The task is to determine at which strain along [1-100] under uniaxial stress the density of NaLuS2 (R-3m) comes to 4.933 g/cm³ within 0.006 g/cm³. Each run is a PBE calculation in CP2K. In this exercise the calculations can be carried out only at the settings 0, +1.5, +3 and +4.5 %, so the answer must be chosen from among these values.

At +4.5 %, the starting point, the result is 4.812 g/cm³. So far the value is too low. Since stretching a crystal usually lowers its density, the next setting should lie on the side that corrects this, and we therefore try +1.5 %, which gives 4.894 g/cm³. A straight line through the last two runs reaches the target at about +0.1 %. The nearest available setting is 0 %, and it gives 4.934 g/cm³. This is within the tolerance of the target, so the search ends here.